We seek, among 10 crystals that contain scandium, a crystal with a shear modulus of 104 GPa. A deviation of 3 GPa is accepted. Each candidate is calculated separately with PET-OMat-S, using UPET 0.3.1. We begin with known results. Earlier calculations provide the formation energy of each candidate, as listed below.

```
candidate    structure  formation energy (eV/atom)
Y2Sc4GaInN8       Fmm2                       −1.33
Y4Sc2InBN8          Pm                       −1.34
ScSb         rock salt                       −0.93
ScTl3C3       P6_3/mmc                        1.05
Y6ScInN8          R-3m                       −1.54
ScZnAsSe           R3m                       −0.78
Sc2GeTe4          Cccm                       −0.81
Y2Sc2GaN5          R3m                       −1.44
ScNbMnCo          P4mm                       −0.16
ScNbGe4           I422                       −0.16
```

We draw on earlier results for crystals that contain scandium. In these, a higher formation energy usually comes with a lower shear modulus. The search is guided accordingly. First, Sc2GeTe4 is calculated. Its shear modulus is 27 GPa. The value is too low. A lower formation energy is called for, so Y6ScInN8 comes next (−1.54 eV/atom). The result is 104 GPa. The search is complete after two runs. This is the crystal sought.